### Tuning the mean nearest-neighbour distance of SiGeC (Imm2) by varying the biaxial strain in the (001) plane

This search looked for the biaxial strain in the (001) plane that gave SiGeC (Imm2) a mean nearest-neighbour distance of 2.0414 Å, within 0.0020 Å. The mean nearest-neighbour distance was calculated with PBEsol, using VASP 6.6.1. Calculations could be done only for the settings -2, -1, 0, +1 and +2 %, and no values between or beyond these were available.

A first run was made at +2 %. It gave 2.0595 Å. At this point the value was too high. From physics, stretching a crystal usually moves its atoms apart. Following this, +1 % was run next and gave 2.0500 Å. A straight line through the last two runs reached the target at about +0.1 %. The nearest available setting was 0 %, which gave 2.0407 Å. This met the target of 2.0414 Å within the tolerance, so the search was complete.